Screening crystals that contain tellurium for a chosen Debye temperature

The task is to find, among 9 crystals that contain tellurium, a crystal with a Debye temperature of 178 K, give or take 6 K. We compute the candidates one by one with SevenNet-l3i5 in SevenNet.

Earlier calculations provide the following values of volume per atom for the candidates.

| candidate | volume per atom (Å³) |
|---|---|
| GaInTeSe (P2/m) | 27.055 |
| Zn4Te2SeS (P4/mmm) | 21.351 |
| AlGa2Cd3Bi3Te3 (Cm) | 34.992 |
| Mg2Cd2TeS3 (Pmmm) | 21.707 |
| ZnHg5Te3Se3 (Cm) | 32.614 |
| Al3Te2S (P-3m1) | 21.805 |
| Cd2TeSe (P-4m2) | 33.053 |
| ThAsTe (P4/nmm) | 27.599 |
| Ag2Sb2Te3Se (I4/mmm) | 27.608 |

We use a trend from earlier results for crystals that contain tellurium: where the volume per atom is larger, the Debye temperature is mostly lower. The search begins with Al3Te2S. The result is 300 K. Above target. ZnHg5Te3Se3 has a larger volume per atom, 32.614 Å³, and gives 132 K. That falls short. A smaller volume per atom should help, so we take Ag2Sb2Te3Se with 27.608 Å³. It yields 175 K. That matches 178 K. The search ends after three runs.